The task was to find the strain along [100] under uniaxial stress that brought the minimum direct gap of Cd4PTe2Br (Pmm2) to 0.326 eV, within 0.006 eV. Each run was a PBE calculation done in Elk. We restricted ourselves to 0, +0.8, +1.6 and +2.4 %, because no calculations could be carried out at any other setting.

We began with a run at 0 %, which gave 0.309 eV.

We had started at one end of the range, and the result there was already too low. Because no setting lay further out on that side, the search could only continue in the other direction. The next run used +0.8 % and returned 0.341 eV.

The search finished with no match. Between the neighbouring settings 0 % and +0.8 % the result passed through the target of 0.326 eV, but neither run came within the tolerance. The closer of the two was +0.8 %, which gave 0.341 eV. A straight line through both results reached the target at about +0.43 %.